This section determines the strain along [100] under uniaxial stress at which the transverse strain of AlClO (Pmmn) reaches -0.597 %, within 0.060 %, using MACE-MPA-0+D3(BJ) calculations in MACE. Calculations are available only at the settings -2, -1, +1 and +2 %.

At +1 %, the initial run gives -0.295 %.

It is known that a crystal that is stretched in one direction usually shrinks across it. As the result so far is too high, the search moves to +2 %, where the value is -0.585 %.

This satisfies the tolerance, which concludes the search.